For InAg (WC type), the strain along [11-20] under uniaxial stress is varied until the volume per atom equals 22.51 Å³ within 0.01 Å³. Each run is an RPBE calculation in SIESTA. The set of permitted settings is 0, +0.75, +1.5 and +2.25 %. Runs outside this set are not possible.

Run 1 at 0 %: 22.42 Å³.

Status: too low. Because stretching a crystal usually gives it more volume, the search moves to +1.5 %, which yields 22.51 Å³.

The target of 22.51 Å³ is met within tolerance, and the search stops here.